At which biaxial strain in the (100) plane does the mean nearest-neighbour distance of Ni3Pd (Cmmm) come to 2.516 Å, to within 0.003 Å? Calculations with PBEsol in the unnamed plane-wave code are used to find out. Only the settings -3.6, -2.4, -1.2 and 0 % can be run.

A first calculation at 0 % yields 2.533 Å.
Given that the present value is too high and that stretching a crystal usually moves its atoms apart, the appropriate next setting is -1.2 %. It gives 2.517 Å.
The result is within the tolerance, so no further runs are needed. Total: two runs.